A lattice parameter a of 7.79 Å, within 0.04 Å, is sought among 10 crystals of space group Fm-3m that contain oxygen, calculating the candidates one by one with SevenNet-0 in SevenNet 0.13.0. For all candidates, the mean atomic mass is known in advance:

| candidate | mean atomic mass (u) |
|---|---|
| SrTi2SnO6 | 39.8 |
| BaSrHf2O6 | 67.8 |
| BaTi2SnO6 | 44.8 |
| Sc2TiAlO6 | 26.1 |
| Sr2TiNbO6 | 41.2 |
| Sr2TiCrO6 | 37.1 |
| Ca2MgSO6 | 23.3 |
| CaTi2SnO6 | 35.1 |
| BaSrZr2O6 | 50.3 |
| Ba2CaIrO6 | 60.3 |

Among crystals of space group Fm-3m that contain oxygen, a higher mean atomic mass has mostly come with a larger lattice parameter a in earlier results, which guides the selection.

First, SrTi2SnO6 is calculated, giving 7.89 Å.

Since the result lies above the target, the next candidate should have a lower mean atomic mass. The choice is Sr2TiCrO6 (37.1 u), giving 7.80 Å.

This crystal matches the target, and the search ends here.